Selecting from crystals that contain antimony by their Debye temperatures

This section searches 14 crystals that contain antimony for a crystal with a Debye temperature of 244.0 K, to within 9.0 K. Each candidate in turn is calculated in UPET with PET-MAD-S 1.6.

As a starting point, the mean nearest-neighbour distance of each candidate is taken from earlier calculations and shown in the table.

```json
[
  {"candidate": "Ga3InSb4", "structure": "P-43m", "mean nearest-neighbour distance (Å)": 2.6903},
  {"candidate": "Al2In6Sb2As5P", "structure": "Imm2", "mean nearest-neighbour distance (Å)": 2.5515},
  {"candidate": "Al5Sb4P", "structure": "Imm2", "mean nearest-neighbour distance (Å)": 2.5601},
  {"candidate": "Ga2InSb2As", "structure": "Imm2", "mean nearest-neighbour distance (Å)": 2.6095},
  {"candidate": "Ag2AuSb", "structure": "P-3m1", "mean nearest-neighbour distance (Å)": 2.9029},
  {"candidate": "GaIn6Sb7", "structure": "R3m", "mean nearest-neighbour distance (Å)": 2.7919},
  {"candidate": "Al8Sb4As3P", "structure": "I-4m2", "mean nearest-neighbour distance (Å)": 2.5145},
  {"candidate": "Ga2InSbAsP", "structure": "Pmn2_1", "mean nearest-neighbour distance (Å)": 2.4788},
  {"candidate": "Al4SbAs3", "structure": "Amm2", "mean nearest-neighbour distance (Å)": 2.4909},
  {"candidate": "AlIn4Sb2As3", "structure": "Cm", "mean nearest-neighbour distance (Å)": 2.6137},
  {"candidate": "AlInSbN", "structure": "Cm", "mean nearest-neighbour distance (Å)": 2.1753},
  {"candidate": "Tl3SbTe3", "structure": "R3m", "mean nearest-neighbour distance (Å)": 3.0522},
  {"candidate": "AlGa2SbP2", "structure": "Cm", "mean nearest-neighbour distance (Å)": 2.4107},
  {"candidate": "Al4Sb2AsP", "structure": "P-42m", "mean nearest-neighbour distance (Å)": 2.4951}
]
```

For crystals that contain antimony, earlier results link a larger mean nearest-neighbour distance to a lower Debye temperature in most cases. The choice of the next candidate follows this rule. The search starts with Al4SbAs3. Its Debye temperature is 347.2 K. The result lies above the target. The next candidate therefore has a larger mean nearest-neighbour distance, namely GaIn6Sb7 at 2.7919 Å, and gives 201.6 K. A straight line through the last two results puts the target at a mean nearest-neighbour distance of about 2.7042 Å. Of the crystals left, Ga3InSb4 comes nearest, at 2.6903 Å, and gives 228.6 K. Fitting a straight line to the last two results gives about 2.6324 Å as the mean nearest-neighbour distance for the target. With 2.6137 Å, AlIn4Sb2As3 is the nearest candidate left, and it comes out at 234.0 K. Below the target as it is, this result calls for a crystal with a smaller mean nearest-neighbour distance. The choice falls on Ga2InSb2As, with 2.6095 Å, which gives 245.5 K. The crystal sought is therefore this one, found within the tolerance of the target after five runs.